This section determines the thickness of a film with (11-20) faces that gives MgZnSeS (P3m1) a minimum direct gap of 2.47 eV, within 0.03 eV, from PBEsol calculations in VASP. The available settings are limited to 4, 6, 8 and 10 Å.

The first run, at 4 Å, gives 2.99 eV. Because the first run already sits at the end of the available range and its result is too high, the search continues on the one remaining side with 6 Å, which yields 2.66 eV.

The direction is right but the step too small, so the next run uses 8 Å and gives 2.59 eV. We extend the step to 10 Å, since the last change is in the right direction but insufficient. The result is 2.46 eV. This value is within the tolerance, which ends the search.